Goal: an effective electron mass of 0.712 mₑ, to within 0.040 mₑ. The candidates are 9 crystals of four elements. r2SCAN calculations in VASP 6.6.1 are run for one at a time.

We start from earlier calculations. They give the following band gap for the candidates.

```
candidate	band gap (eV)
LiHf2AlO6 (P4/mmm)	0.4
Na3In2CoO6 (C2/m)	2.1
SnPb4Se2S3 (I4/mmm)	0.4
RbAlSiO4 (P6_3)	5.3
TiSi2SnO8 (Pmmm)	1.7
Al3Ga2In2As7 (I-4m2)	1.2
Al5SbAs5P (Cm)	0.4
ZnCd2Hg2Te5 (R3m)	0.4
SrHf2SnO6 (P4/mmm)	3.5
```

Among crystals of four elements, a larger band gap mostly goes with a larger effective electron mass. Earlier results show this. We use it to pick the next candidate. We start with Al3Ga2In2As7. The result is 0.084 mₑ. Below target, so the search turns to a larger band gap. Na3In2CoO6 has 2.1 eV and gives 3.682 mₑ. By a straight line through the last two points, the target needs a band gap near 1.4 eV. TiSi2SnO8 is closest, at 1.7 eV, and gives 1.033 mₑ. After three runs, no match has turned up. The guiding rule, together with these results, places the wanted band gap between 1.2 eV and 1.7 eV. No candidate left to try lies inside that window. Of all the crystals computed, TiSi2SnO8 came nearest, with 1.033 mₑ.